**Screening crystals that contain silicon for a target band gap**

We searched among 14 crystals that contain silicon for one with a band gap of 2.771 eV, within 0.200 eV, calculating the band gap with mBJ in VASP for one candidate at a time. Structural relaxation had been carried out separately with PBEsol before the properties were computed.

The known values of the mean atomic mass for the candidates are collected in the following table.

<table>
<tr><th>candidate</th><th>mean atomic mass (u)</th></tr>
<tr><td>Zn4SiGeO8 (P3m1)</td><td>35</td></tr>
<tr><td>TiSi2O6 (C222)</td><td>22</td></tr>
<tr><td>ScInSi2O7 (C2/c)</td><td>30</td></tr>
<tr><td>HfSi3O8 (R3m)</td><td>33</td></tr>
<tr><td>SiGe5N8 (R-3m)</td><td>36</td></tr>
<tr><td>Zr3Si3N8 (R3)</td><td>34</td></tr>
<tr><td>Co2WSiO7 (Cm)</td><td>40</td></tr>
<tr><td>SiO2 (P6_322)</td><td>20</td></tr>
<tr><td>ZrHfSiSnO8 (Pmmm)</td><td>45</td></tr>
<tr><td>Mg3ZnSi2O8 (P-3m1)</td><td>23</td></tr>
<tr><td>Y3SiF5 (P-62m)</td><td>43</td></tr>
<tr><td>Si2GeN4 (I-42d)</td><td>26</td></tr>
<tr><td>Mg2HfSiO6 (R3)</td><td>35</td></tr>
<tr><td>HfSiO4 (I4_1/amd)</td><td>45</td></tr>
</table>

The choice of candidates was guided by earlier results for crystals that contain silicon, in which a higher mean atomic mass mostly goes together with a smaller band gap.

The search started with SiGe5N8, whose band gap comes out as 3.542 eV.

This is above the target, so we turned to a crystal with a higher mean atomic mass, namely Co2WSiO7 (40 u), which gives 2.732 eV.

The search concludes with Co2WSiO7, whose value of 2.732 eV lies within the tolerance, after two runs.